At which biaxial strain in the (111) plane does the minimum direct gap of ZnO (zinc blende) reach 0.93 eV, within 0.01 eV? To answer this I ran calculations with rSCAN in GPAW. The crystal structures had been relaxed beforehand with PBEsol. As it stands, we can compute results at 0, +1.5, +3 and +4.5 % and at no other settings.

At +3 %, the first calculation gave 1.01 eV. Since the value was too high and the direction was not yet known, I made a second run at 0 %, obtaining 1.14 eV. On a straight line through the two latest runs, the target falls at about +4.8 %. The run at +4.5 %, the closest available, gave 0.94 eV. With this result the target is met within the tolerance, after three runs.

For completeness, the table below gives every run, in the order in which it was carried out.

```
strain (%)  minimum direct gap (eV)
3                              1.01
0                              1.14
4.5                            0.94
```